For Zr2TiC (P6_3/mmc), we search for the biaxial strain in the (0001) plane that brings the volume per atom to 16.535 Å³, accepting any result within 0.040 Å³. All runs use PBEsol in VASP 6.6.1. Runs are available at -1.6, -0.8, 0, +0.8 and +1.6 % and at no other settings.

The search opens with a run at 0 %, which gives 16.885 Å³. The value obtained so far is too high. Since stretching a crystal usually gives it more volume, the next run uses -0.8 %, which gives 16.712 Å³. A straight line through the last two runs reaches the target at about -1.62 %. The nearest available setting is -1.6 %, which gives 16.536 Å³. That is within the tolerance, and the search stops here, after three runs in total.